**Tuning the band gap of Zn5TeSe4 (I-4m2) by shear strain between [110] and [001]**

For Zn5TeSe4 (I-4m2), we look for the shear strain between [110] and [001] that gives a band gap of 1.53 eV within 0.01 eV. The band gap is calculated with r2SCAN, using VASP. For this question, the set of allowed settings is fixed: 0, +1.5, +3 and +4.5 %.

We start at 0 %. The result is 1.58 eV.

The result of the first run, made at the edge of the range of settings, was above the target. This leaves settings on one side only. Of these, +3 % is run next, with the result 1.53 eV.

The result meets the target of 1.53 eV within the tolerance. The search stops here.